We want to find the biaxial strain in the (001) plane at which CdS (zinc blende) has a density of 4.594 g/cm³, with a tolerance of 0.004 g/cm³. To do this, we run PBE calculations in GPAW at several settings. Runs were not possible at arbitrary settings. We could use 0, +1.5, +3 and +4.5 % and no others.

At 0 %, the starting point, the calculation yields 4.629 g/cm³. The result so far is too high. Since stretching a crystal usually lowers its density, the next setting should lie on the side that corrects this, so we ran +3 %, which gave 4.562 g/cm³. Assuming the result changes linearly through the last two runs, the target lies at about +1.6 %. Using the nearest possible setting, +1.5 %, we obtain 4.592 g/cm³. The value is within the tolerance, which completes the search after three runs.

For reference, all of these runs are collected in the following table, in the order they were carried out.

| strain (%) | density (g/cm³) |
|---|---|
| 0 | 4.629 |
| 3 | 4.562 |
| 1.5 | 4.592 |